We screen 11 crystals of space group P-4m2 for a volume per atom of 20.093 Å³, with a tolerance of 1.000 Å³. Each calculation uses PBEsol in ABINIT and treats a single candidate. The table below lists the known mean atomic mass of each candidate.

```
candidate    mean atomic mass (u)
Cs2Sn2I3Cl3                  99.0
Cs2Pb2I3Cl3                 116.7
AlIn3P4                      61.9
KLiH2S2                      18.7
AlPN2                        21.5
Ga2SbP                       73.0
Si3Sn                        50.7
InCuTe2                     108.4
Si3SnO8                      27.6
ZrHfO4                       55.6
Cs2Ge2I3Cl3                  89.8
```

Earlier results for crystals of space group P-4m2 show that a higher mean atomic mass mostly goes with a larger volume per atom. This trend guides the choice of candidates.

The search begins with Cs2Pb2I3Cl3. Its volume per atom is 42.594 Å³.

Since the value is above the target, we try Si3Sn, with a lower mean atomic mass of 50.7 u. This gives 23.218 Å³.

The result is too high. We therefore pick a crystal with a lower mean atomic mass: Si3SnO8, at 27.6 u. It gives 19.492 Å³.

This crystal is therefore the one sought, and the search ends.